In this protocol the biaxial strain in the (100) plane is varied until the volume per atom of Ti2SeS (Imm2), calculated with PET-OMAD-S in UPET, matches 15.14 Å³ within 0.03 Å³. Within the present set of calculations, the setting can take only the values -1.5, -0.75, 0, +0.75 and +1.5 %, and values in between are not accessible.

We begin at 0 %, where the calculation yields 15.41 Å³. As the current result is too high and stretching a crystal usually gives it more volume, the search continues on the side this indicates, with −0.75 %. That run gives 15.26 Å³. Drawing a straight line through the two most recent results, we estimate that the target is reached near −1.35 %. We therefore run at −1.5 %, the closest available setting, and obtain 15.12 Å³. With this value inside the tolerance, the search is complete after three runs.